Search across crystals that contain zirconium for a given formation energy

This workflow searches 13 crystals that contain zirconium for a formation energy of -3.2219 eV/atom, accepting results within 0.1000 eV/atom. Each candidate is calculated in turn with PBEsol in VASP. Each candidate's mean nearest-neighbour distance has already been calculated. The values are summarised in the table below.

| candidate | structure | mean nearest-neighbour distance (Å) |
|---|---|---|
| Li2ZrMoO4 | P-6m2 | 2.065 |
| ZrHfTi2Si8 | Pm | 2.521 |
| Zr2HfSiO8 | Pm | 1.952 |
| Sr3Zr3In2N2 | P-4m2 | 2.523 |
| Zr3HfO8 | Cm | 1.998 |
| ZrHf2TiO8 | P-4m2 | 2.022 |
| ZrCo6SiGe5 | P-6m2 | 2.400 |
| ZrNb2N3 | P-3m1 | 2.208 |
| ZrNi4Cu | F-43m | 2.471 |
| BaCaZr2O6 | Fm-3m | 2.246 |
| Ba4Zr2HfPbO12 | I4/mmm | 2.252 |
| ZrHf3N4 | Pm-3m | 2.253 |
| CaZrMn4Si4 | C2/m | 2.425 |

Earlier results for crystals that contain zirconium show that those with a larger mean nearest-neighbour distance mostly have a higher formation energy, and this guides the choice of the next candidate.

First, Ba4Zr2HfPbO12 is calculated, giving -3.0484 eV/atom. Too high. The next choice is ZrNb2N3, whose mean nearest-neighbour distance of 2.208 Å is smaller, and it yields -1.4672 eV/atom. Unexpectedly, ZrNb2N3 moves the result away from the target, indicating that more than the mean nearest-neighbour distance is at work. Further candidates are therefore calculated. As the value exceeds the target, a crystal with a smaller mean nearest-neighbour distance is chosen next. This is Zr2HfSiO8, at 1.952 Å, and the result is -3.2497 eV/atom. With this result inside the tolerance, the crystal sought has been found.